### Effect of biaxial strain in the (001) plane on the density of Ba2TaAlO6 (P4/mmm)

The biaxial strain in the (001) plane is varied until the calculated density of Ba2TaAlO6 (P4/mmm) comes within 0.020 g/cm³ of 7.536 g/cm³. All runs use PBEsol in VASP 6.6.1. No settings other than -2, -1, 0, +1 and +2 % are accessible to calculation.

At +1 %, the first run yields 7.403 g/cm³.

At this stage the result was too low. It is known that stretching a crystal usually lowers its density. Accordingly, the search moved to 0 %, where the calculated value was 7.487 g/cm³.

A linear estimate from the last two runs places the target near −0.6 %. The closest available setting is −1 %, which gives 7.568 g/cm³.

For −1 % the result was 7.568 g/cm³, the closest obtained to the target of 7.536 g/cm³. It nevertheless lies outside the tolerance, as does the result for the other neighbouring setting, and no setting between −1 % and 0 % is available. Linear interpolation between them gives about −0.6 %.

A complete list of the runs, in the order in which they were made, is given in the table below.

```
strain (%)  density (g/cm³)
1                     7.403
0                     7.487
−1                    7.568
```